## Which of the crystals with the rock-salt structure meets a target mean nearest-neighbour distance?

The aim is to identify, from 10 crystals with the rock-salt structure, a crystal whose mean nearest-neighbour distance equals 3.1982 Å with a tolerance of 0.0300 Å. Candidates are calculated one after another with WC in SIESTA.

The table below lists the previously known mean atomic mass of each candidate.

| candidate | mean atomic mass (u) |
|---|---|
| NiO | 37 |
| SrO | 52 |
| CsBr | 106 |
| SnAs | 97 |
| PbSe | 143 |
| TaSi | 105 |
| SnS | 75 |
| TlCl | 120 |
| NbP | 62 |
| LaTe | 133 |

The choice of candidates is guided by the observation, from earlier results for crystals with the rock-salt structure, that a higher mean atomic mass tends to coincide with a larger mean nearest-neighbour distance.

For the first candidate, NiO, the calculated mean nearest-neighbour distance is 2.0703 Å. With the value too low, a higher mean atomic mass is sought, and LaTe (133 u) is selected. It returns 3.2097 Å. The target is reproduced within the tolerance, and this crystal is accordingly selected.